# Looking for the right shear modulus among crystals of space group Amm2

The search is for one of 12 crystals of space group Amm2 with a shear modulus of 33.0 GPa, give or take 6.0 GPa. Each candidate is calculated in turn with PET-OMat-S in UPET 0.3.1.

Previous calculations provide a starting point: the volume per atom of each candidate, shown here.

| candidate | volume per atom (Å³) |
|---|---|
| TiAl2CoCu2 | 13.2 |
| TiW2CN2 | 10.3 |
| Co3Ir3W2 | 13.4 |
| Cd2Hg2TeSeS2 | 29.9 |
| Pd5PtSi2Ge | 15.0 |
| MnWSi2 | 13.1 |
| Ca2AuGe | 25.1 |
| NbWSi4 | 14.5 |
| VWSi4 | 13.4 |
| ZrNbAg2 | 18.8 |
| Hg4TeSeS2 | 30.3 |
| FeNi3Si2 | 11.0 |

Previous results give us a rule of thumb for crystals of space group Amm2. When their volume per atom is larger, their shear modulus is mostly lower, and this guides the choice.

The first candidate is NbWSi4, with a shear modulus of 71.8 GPa. The value lies above the target. A crystal with a larger volume per atom should help, so Pd5PtSi2Ge (15.0 Å³) is next, giving 44.8 GPa. The result is above the target, so we turn to a crystal with a larger volume per atom, namely Ca2AuGe (25.1 Å³), which gives 23.9 GPa. Drawing a straight line through the last two points suggests a volume per atom of roughly 20.7 Å³. The nearest remaining candidate is ZrNbAg2 (18.8 Å³), which gives 35.8 GPa. This crystal fits the target of 33.0 GPa, and the search ends here.